# Finding the pressure that gives PbSe (rock salt) a set volume per atom

We sought the pressure at which the volume per atom of PbSe (rock salt) reached 25.95 Å³ to within 0.20 Å³, using PBEsol calculations in VASP 6.6.1. The search was limited to the settings for which runs were possible, namely 0, 2, 4, 6 and 8 GPa.

We started at 0 GPa, which gave 28.42 Å³. 2 GPa came next and gave 27.46 Å³. It was chosen because the value had been too high and pressure lowers the volume per atom.

Following a straight line through the previous two runs to about 5.1 GPa, we ran at the nearest setting, 6 GPa, and obtained 25.89 Å³. This was within the tolerance, and the search ended after three runs.